Searching crystals of space group P3m1 for a chosen effective hole mass

Using WC in GPAW, we will calculate the effective hole mass of 9 crystals of space group P3m1 one by one until we find one at 0.300 mₑ, allowing a deviation of 0.020 mₑ. Before these calculations, the crystal structures had been relaxed with PBE.

Here is the minimum direct gap of every candidate, taken from earlier calculations:

```
candidate   minimum direct gap (eV)
ZnPbSeS                         0.9
ZrSiC2                          1.2
YGa2B3N6                        1.1
MgCd5Se3S3                      0.7
Pb4Te3Se                        0.9
TiSiC2                          1.3
Ge3TeSeS                        0.6
CdPbS2                          1.8
Zn4Te3Se                        0.5
```

Earlier results for crystals of space group P3m1 show that those with a larger minimum direct gap mostly have a larger effective hole mass. We can use this to guide the choice. To start, we calculate TiSiC2 and obtain 0.692 mₑ. Because the result is too high, we choose ZnPbSeS, whose minimum direct gap of 0.9 eV is smaller. Its result is 0.786 mₑ. Here ZnPbSeS breaks the rule of thumb, since its result lies further from the target. This shows that minimum direct gap is not everything, so we keep searching. Because the result is too high, we choose Zn4Te3Se, whose minimum direct gap of 0.5 eV is smaller. Its result is 0.180 mₑ. Using a straight line through the two latest results, the estimate is a minimum direct gap of about 0.6 eV. Of the candidates left, Ge3TeSeS (0.6 eV) is closest, and its result is 0.290 mₑ. This is the crystal we were looking for, so the search is finished.